Searching mercury-doped crystals for a target substitution energy

Out of 15 mercury-doped crystals, we want one whose substitution energy comes to 1.36 eV, with a tolerance of 0.10 eV. The substitution energy is computed with HSE06 in the unnamed plane-wave code, one candidate after another. Earlier calculations give the distance to the site's neighbours for each of the candidates, as listed below.

```
candidate,crystal structure,defect,mean distance to neighbours (Å)
ZnCN2,I-42d,"Hg-doped, cell of 48 atoms",2.257
GaAgTe2,I-42d,"Hg-doped, cell of 32 atoms",2.805
Zn4CdTe4Se,Imm2,"Hg-doped, cell of 50 atoms",2.756
Al3Ni2,P-3m1,"Hg-doped, cell of 30 atoms",2.741
Mg2InPN4,Pmn2_1,"Hg-doped, cell of 64 atoms",2.318
Cu3AsS4,Pmn2_1,"Hg-doped, cell of 32 atoms",2.558
ZnAg2I4,Pmn2_1,"Hg-doped, cell of 28 atoms",2.823
NbAl3,I4/mmm,"Hg-doped, cell of 36 atoms",2.858
In2Au,antifluorite,"Hg-doped, cell of 24 atoms",2.901
Al5Mo,R-3c,"Hg-doped, cell of 48 atoms",2.845
Al2GaCo3,P4/mmm,"Hg-doped, cell of 24 atoms",2.569
AlAgTe2,I-42d,"Hg-doped, cell of 32 atoms",2.809
ZnCdSi2As4,I-4,"Hg-doped, cell of 64 atoms",2.630
TiZnO3,R-3,"Hg-doped, cell of 40 atoms",2.319
La2MgZn3Al4,P-4m2,"Hg-doped, cell of 30 atoms",2.689
```

The choice is guided by what earlier results show for mercury-doped crystals: where the distance to the site's neighbours is larger, the substitution energy is mostly lower.

First we calculate Hg-doped Mg2InPN4 and get 3.46 eV.

We are above the target. The next crystal, Hg-doped GaAgTe2, has a larger distance to the site's neighbours (2.805 Å) and gives 1.35 eV.

This crystal meets the target of 1.36 eV within the tolerance, so we stop after two runs.